**Finding the biaxial strain in its plane at which Sn2CO2 (single layer) reaches a target maximum zone-centre phonon frequency without LO shift**

Target: a maximum zone-centre phonon frequency without LO shift of 508 cm⁻¹ for Sn2CO2 (single layer), within 2 cm⁻¹. Setting to vary: biaxial strain in its plane. Each value is calculated with MACE-MPA-0+D3(BJ) in MACE 0.3.16. Only 0, +1.5, +3 and +6 % can be used as settings.

The first run is at 0 %. It gives 545 cm⁻¹.

The first run used the setting at one end of the range, and its value came out too high. Only settings on one side remain, so +3 % is next. It gives 508 cm⁻¹. This meets the target of 508 cm⁻¹. The search took two runs.